At which biaxial strain in the (001) plane does the volume per atom of BaMoP2O8 (C2/m) come to 14.599 Å³, within 0.020 Å³? I tried to answer this with PBEsol calculations in VASP 6.6.1. I could only run the calculations at -1, 0, +1 and +2 %, so the answer has to come from those settings.

At 0 %, the result is 14.275 Å³.

So far the value was too low. It is well established that stretching a crystal usually gives it more volume, so the next setting to try was +2 %, and it gave 14.605 Å³. This falls within the tolerance, and I stopped there.